Biaxial strain in the (001) plane needed for a chosen strain normal to the plane in Li4NiPdAs4 (C2/m)

For Li4NiPdAs4 (C2/m), I need the biaxial strain in the (001) plane that brings the strain normal to the plane to 0.5 %, within 0.1 %. The runs use LDA in SIESTA. My choice is limited to -1, -0.5, +0.5 and +1 %.

I begin with -0.5 % and get 0.2 %. I need to correct a value that is too low. Given that a crystal that is stretched in a plane usually gets thinner across it, the setting to try is -1 %. It yields 0.5 %. This result is within the tolerance, so no further runs are needed.